To find a density of 2.4 g/cm³, within 0.5 g/cm³, among 12 crystals of space group P6/mmm, I ran PBE calculations in VASP 6.6.1 for one candidate after another. The mean atomic mass is already known for all candidates:

```
candidate  mean atomic mass (u)
Ta4O                     147.96
Al4B3P                    21.42
CsH6                      19.85
TaW2                     182.88
GeB2C3                    21.71
Ga2H                      46.82
HoAuCl4                   83.95
Be3Bi2                    89.00
IrRu2                    131.45
NdAg3Sb2                 118.56
HfBr                     129.20
Li2ZrO2                   27.42
```

Among crystals of space group P6/mmm, a higher mean atomic mass has generally gone together with a higher density in earlier results. The selection here is guided accordingly.

The first candidate is Li2ZrO2, with a calculated density of 4.2 g/cm³.

Since the result is above the target, I chose a crystal with a lower mean atomic mass, namely Al4B3P (21.42 u), which gave 2.5 g/cm³.

This crystal is accordingly the one that was being looked for, and no further candidates need to be examined.